This search looked for the pressure at which Sn2TeS (P4/mmm) had a density of 5.689 g/cm³, within 0.010 g/cm³. All runs used PBE in the unnamed code. Runs were limited to 0, 0.5, 1 and 2 GPa, and the answer was sought among these settings only.

We started at 0 GPa, which gave 5.630 g/cm³. The next setting followed from physics: pressure raises the density. As the value was too low, we ran 1 GPa, which gave 5.750 g/cm³. A straight line through the last two runs reached the target at about 0.49 GPa. The nearest available setting was 0.5 GPa, which gave 5.691 g/cm³. This was within the tolerance, and the search ended there.